Which of these 11 crystals that contain magnesium has an effective electron mass of 0.382 mₑ? We accept anything within 0.010 mₑ and check candidates one by one with r2SCAN calculations in the unnamed plane-wave code.

Earlier calculations give us the band gap of every candidate, as listed here:

```
candidate	band gap (eV)
YMgGaSnN4 (Pm)	1.20
MgZnIn4O8 (F-43m)	2.23
Na4Mg4Sb3P (Cm)	0.96
MgSiO3 (Imm2)	5.56
Mg6Se5S (P-62m)	3.24
Mg2Zn4Te3S3 (Cm)	1.24
MgZn3Se4 (Cc)	2.16
MgZr2O5 (Cmcm)	4.92
Mg4Zn2Te3S3 (Cm)	1.71
Mg4CdHg5Te10 (C2)	0.84
MgZn3Se4 (P3m1)	2.05
```

To choose the next candidate, we lean on earlier results for crystals that contain magnesium, which show that those with a larger band gap mostly have a larger effective electron mass.

We start with YMgGaSnN4, and its effective electron mass comes out as 0.194 mₑ.

This is below the target. The next crystal is Mg4Zn2Te3S3, whose band gap of 1.71 eV is larger. It gives 0.249 mₑ.

A straight line through the last two results puts the target at a band gap of about 2.94 eV. Of the crystals left, Mg6Se5S comes closest with 3.24 eV, and it gives 0.378 mₑ.

This is the one, so we stop the search here.